At which biaxial strain in the (100) plane does the volume per atom of Ga2Tl2Te3Se (Fmm2) come to 28.41 Å³, within 0.06 Å³? This was answered with LDA calculations in CP2K 2026.2. Runs were possible only at -1, 0, +1 and +2 %.

At 0 %, the first run gave 27.99 Å³. The value so far was too low. Since stretching a crystal usually gives it more volume, the next run used +2 %, which gave 28.83 Å³.

A straight line through the last two runs reached the target at about +1.0 %. The nearest available setting, +1 %, gave 28.41 Å³. This was within the tolerance, and the search for 28.41 Å³ ended after three runs.

All runs described above are listed below in the order in which they were made.

| strain (%) | volume per atom (Å³) |
|---|---|
| 0 | 27.99 |
| 2 | 28.83 |
| 1 | 28.41 |